Locating the biaxial strain in the (100) plane that yields a desired maximum atomic spin moment for MnFeNi2 (Cmmm)

We determine the biaxial strain in the (100) plane at which MnFeNi2 (Cmmm) attains a maximum atomic spin moment of 2.73 μB to within 0.01 μB, using PBEsol in SIESTA 5.4.2. Calculations are available only at -1.2, 0, +1.2 and +2.4 %.

We start at 0 % and obtain 2.67 μB.

With the result below the target and only one point available, a run at +1.2 % tests the direction. It returns 2.73 μB.

This value falls inside the tolerance, which concludes the search.